**Strain along [001] under uniaxial stress required for a given volume per atom of Hf4Si2GeSnO16 (P-4m2)**

Calculations with PBEsol in VASP are used to find the strain along [001] under uniaxial stress that brings the volume per atom of Hf4Si2GeSnO16 (P-4m2) to 11.495 Å³ within 0.007 Å³. Calculations are available only at the following settings: -1.6, -0.8, 0, +0.8 and +1.6 %.

The search begins at 0 %, which gives 11.476 Å³. With the result too low, the next setting is chosen on the side indicated by physics: stretching a crystal usually gives it more volume. The run at +1.6 % returns 11.546 Å³. From a straight line through the previous two points, the target should be reached at roughly +0.43 %. The next run, at +0.8 %, gives 11.509 Å³. The target of 11.495 Å³ lies between the results for the neighbouring settings 0 % and +0.8 %, but neither result is within the tolerance. The closest is +0.8 %, with 11.509 Å³. A straight line between the two results reaches the target at about +0.46 %.

All runs discussed in the preceding text are summarized in the table below, in order of execution.

| strain (%) | volume per atom (Å³) |
|---|---|
| 0 | 11.476 |
| 1.6 | 11.546 |
| 0.8 | 11.509 |